Ge3Sn2 (R-3m) and its in-plane stress: a scan of biaxial strain in the (0001) plane

At which biaxial strain in the (0001) plane does the in-plane stress of Ge3Sn2 (R-3m) come to −0.9 GPa, within 0.2 GPa? Calculations with PET-OMat-S, run in UPET, are used to find out. The settings open to calculation are limited to -1.6, -0.8, +0.8 and +1.6 %.

Starting at +0.8 %, the result is 0.9 GPa.

At this stage the result is too high. It is known that more stretching needs more tensile stress, so the search moved to −1.6 %, which gave −1.8 GPa.

A linear estimate from the last two runs puts the target at roughly −0.80 %. The closest setting available is −0.8 %, and it gives −0.9 GPa.

This meets the target within the tolerance, so the search is complete after three runs.